The aim here is to find, among 13 crystals of space group R3m, one with an effective electron mass of 0.19 mₑ to within 0.02 mₑ. Each candidate is calculated in turn using GLLB-SC in GPAW. We used crystal structures relaxed earlier with r2SCAN. The minimum direct gap of every candidate is already known from earlier calculations. The table below collects these values.

| candidate | minimum direct gap (eV) |
|---|---|
| Ba3AsPO8 | 7.842 |
| SrPH | 3.010 |
| GaAlP2 | 2.999 |
| BeHgS2 | 1.845 |
| LiCNO | 8.236 |
| BaAsH | 2.238 |
| SrSbH | 2.228 |
| MgHgS2 | 1.830 |
| Zn2SeS | 2.623 |
| BaSbH | 1.806 |
| KBrO3 | 5.772 |
| Tl3AsSe3 | 1.700 |
| BaPH | 2.463 |

The choice is guided by earlier results for crystals of space group R3m: those whose minimum direct gap is larger mostly have an effective electron mass that is larger.

1. We begin with MgHgS2, whose effective electron mass comes out as 0.16 mₑ.
2. That is too low, so we turn to a crystal with a larger minimum direct gap: SrSbH, whose minimum direct gap is 2.228 eV. It gives 0.38 mₑ.
3. From a linear estimate based on the last two results, the target lies at a minimum direct gap of about 1.884 eV. Among those left, BeHgS2 is nearest (1.845 eV) and gives 0.19 mₑ.

That settles it: this is the crystal the search set out to find.